The question was at which biaxial strain in the (001) plane the Fermi velocity of NiIrSi2 (Pmm2) reached 5.289 ×10⁵ m/s, within 0.009 ×10⁵ m/s. I answered it with calculations using PBEsol in VASP 6.6.1. I was limited to runs at -1, 0, +1 and +2 %, so no intermediate settings were tried.

At 0 %, the first result was 5.437 ×10⁵ m/s.

The value was above the target, but a single run gave no direction, so I tried +2 % as well. That gave 5.284 ×10⁵ m/s.

The result was within the tolerance, which ended the search after two runs.